For ZrPtS4 (P2/m), the biaxial strain in the (100) plane was sought at which the volume per atom equalled 20.233 Å³ to within 0.040 Å³. The volume per atom was calculated with PBE+D3(BJ)-ATM using the unnamed code. Runs were possible only at the following settings: -1.6, -0.8, 0, +0.8 and +1.6 %.

At +1.6 %, the initial calculation yielded 20.335 Å³.

The current value was too high, and because stretching a crystal usually gives it more volume, the search turned to the side this implied. At +0.8 % the result was 20.155 Å³. The search therefore found no suitable setting. Of the two neighbouring settings +0.8 % and +1.6 %, whose results lay on either side of the target of 20.233 Å³, +0.8 % was closer, with 20.155 Å³. Linear interpolation gave an estimate of about +1.15 %.